### Finding the biaxial strain in the (001) plane that gives PbS (rock salt) the wanted minimum direct gap

For PbS (rock salt), the biaxial strain in the (001) plane is varied until the minimum direct gap is 0.881 eV within 0.008 eV. Each run is a G0W0@PBE calculation in VASP. The crystal structures had been relaxed with r2SCAN before these calculations. Calculations are available at 0, +1.2, +2.4 and +3.6 % and at no other settings.

Starting at 0 %: 0.763 eV.
+2.4 % comes next, because the first run, made at an extreme setting, gave too low a value and left settings on one side only. Result: 0.878 eV.
This is within the tolerance, so the search ends.